The task is to find which of 10 crystals of two elements has a mean nearest-neighbour distance of 2.5854 Å, give or take 0.0100 Å. Each candidate is calculated in turn with PBEsol, using VASP. The mean atomic mass of every candidate is already known and is listed in the table below.

| candidate | structure | mean atomic mass (u) |
|---|---|---|
| InCu | WC type | 89 |
| Si6C | R3m | 26 |
| Sc2Se3 | C2/m | 65 |
| In3Pt2 | P-3m1 | 147 |
| V2Mo | P6_3/mmc | 66 |
| CaSi2 | P4_132 | 32 |
| AgSe3 | P4/mmm | 86 |
| V4Au5 | I4/mmm | 132 |
| Co5Pd | R32 | 67 |
| In2Co | I4/mcm | 96 |

Previous results for crystals of two elements point to a pattern. Those with a higher mean atomic mass tend to have a larger mean nearest-neighbour distance, and this pattern steers the search.

1. We start with V4Au5. Its mean nearest-neighbour distance is 2.6147 Å.
2. The result is above the target. Turning to a crystal with a lower mean atomic mass, we pick In2Co (96 u) and get 2.6494 Å.
3. Against expectation, the result for In2Co is further from the target than before. The mean atomic mass is only part of the story, and the search proceeds. To bring the value down toward the target, we take AgSe3, with a lower mean atomic mass of 86 u. Its result is 2.5921 Å.

That result lies within the tolerance, which makes this crystal the one being sought. The search ends after three runs.